# Screening crystals of space group R3 for a target formation energy

Among 13 crystals of space group R3, I looked for one with a formation energy of -2.2915 eV/atom within 0.0700 eV/atom, calculating the formation energy with PBEsol in Quantum ESPRESSO 7.5 for one candidate at a time. I list below the mean atomic mass of each candidate, which is known in advance.

```
candidate    mean atomic mass (u)
Ti2MnSnO6                   36.54
CdSbO3                      56.43
TaWMoP3                     92.28
ScAlGa3InN6                 40.00
AlInGeSnO6                  42.91
V2IrRuO6                    49.12
Li7VO6                      13.97
LiSn2BiO6                   54.93
MgZnGe2O6                   33.09
TiAl2BiO6                   40.68
ZrTiMn2O6                   34.50
VAl2BiO6                    40.99
Al2Ga5BiO12                 40.18
```

Earlier results for crystals of space group R3 show that those with a higher mean atomic mass mostly have a higher formation energy. I used this trend to guide the choice of candidates. I started the search with TiAl2BiO6, whose formation energy came out as -2.4791 eV/atom. With the result too low, I selected V2IrRuO6, which has a higher mean atomic mass of 49.12 u. It yielded -1.5238 eV/atom. Drawing a straight line through the two most recent points, I expect the target at a mean atomic mass of roughly 42.34 u. I therefore calculated AlInGeSnO6, whose mean atomic mass of 42.91 u is the closest left, and obtained -1.8223 eV/atom. That is too high. Moving to a lower mean atomic mass, I calculated VAl2BiO6, whose mean atomic mass is 40.99 u, and found -2.3258 eV/atom. This agrees with -2.2915 eV/atom within the tolerance, so no further candidates needed to be examined.